The aim is to locate the strain along [0001] under uniaxial stress for which Si (R-3) has a uniaxial stress of -0.7 GPa, accurate to 0.1 GPa, and DFTB+ calculations at the SCC-DFTB level serve this purpose. In practice this question can only be addressed at -1, -0.5, +0.5 and +1 %, since these are the only settings at which runs are possible.

At -1 %, the initial calculation yields -1.3 GPa. The result so far was too low, and since more stretching needs more tensile stress, the next run used -0.5 %, which gave -0.7 GPa. The result is therefore close enough to the target, and the search concluded after two runs.